Finding the biaxial strain in the (0001) plane that gives CdS (wurtzite) the wanted volume per atom

This entry tracks the search for the biaxial strain in the (0001) plane that brings the volume per atom of CdS (wurtzite) to 24.86 Å³, within 0.06 Å³, using PET-MAD-S 1.6+D3(BJ) calculations in UPET. We only have calculations at -1.2, 0, +1.2 and +2.4 %, so those are the settings to choose from.

Starting at 0 %, we get 24.97 Å³. So far the result is too high. We know that stretching a crystal usually gives it more volume, so the search moves to −1.2 %. That run gives 24.68 Å³. No setting hits the target of 24.86 Å³. The results for −1.2 % and 0 %, which are neighbours, lie on either side of it, but neither is within the tolerance. The closer of the two is 0 %, with 24.97 Å³. A straight line between the two results reaches the target at about −0.5 %.